Which of the films that contain caesium has the wanted ionisation energy

Which of 10 films that contain caesium has an ionisation energy of 3.949 eV, within 0.030 eV? The ionisation energy is calculated with HSE06 in VASP, one candidate at a time. All structures were first relaxed with PBEsol. Only then were the listed properties calculated, with a different method. The table below lists the band gap of each candidate, taken from earlier calculations.

```
candidate,crystal structure,film,band gap (eV)
Cs2Ga2Br3Cl3(110),Fmm2,7.5 Å,3.66
CsF(110),rock salt,17.1 Å,5.73
Cs3H3Br2F4(100),–,"9 Å, Br at the surface",5.29
Cs2IF(100),P4/mbm,17.4 Å,3.16
CsI(001),rock salt,11.4 Å,4.90
Cs2PtH2Br4(110),–,"8 Å, H at the surface",3.70
CsPbBr3(010),Pnma,4.5 Å,4.69
CsCl(110),rock salt,4.9 Å,5.54
CsRbCl2(001),–,"14 Å, Rb at the surface",5.88
CsTlCl2(001),–,"14 Å, Tl at the surface",4.52
```

Within films that contain caesium, the ionisation energy has mostly been higher where the band gap is larger, according to earlier results. This rule, limited to films that contain caesium, steers the choice of candidates.

We begin with CsPbBr3(010). Its ionisation energy comes out as 6.986 eV. The value is too high. A smaller band gap should help, so Cs2IF(100) (3.16 eV) is next. Its result is 3.933 eV. This crystal is the one that was looked for, so the search ends here.